Controlling the mean nearest-neighbour distance of TiWSi4 (Amm2) by biaxial strain in the (001) plane

For TiWSi4 (Amm2), we seek the biaxial strain in the (001) plane at which the mean nearest-neighbour distance comes to 2.524 Å within 0.004 Å, using PBEsol calculations in GPAW 26.7.0. Calculations are available only at -3.6, -2.4, -1.2 and 0 %, so the answer must be chosen from these settings.

The first run, at -1.2 %, gives 2.538 Å. It is known that stretching a crystal usually moves its atoms apart. The present value is too high, so the search moves to -3.6 % and obtains 2.494 Å. From a linear estimate based on the last two runs, the target should lie near -2.0 %. The run at -2.4 %, the nearest available setting, gives 2.516 Å. With 2.524 Å lying between the results for the adjacent settings -2.4 % and -1.2 %, and neither result within the tolerance, no setting qualifies. The result for -2.4 %, 2.516 Å, is the closest. Linear interpolation suggests about -2.0 % as the setting that would reach the target.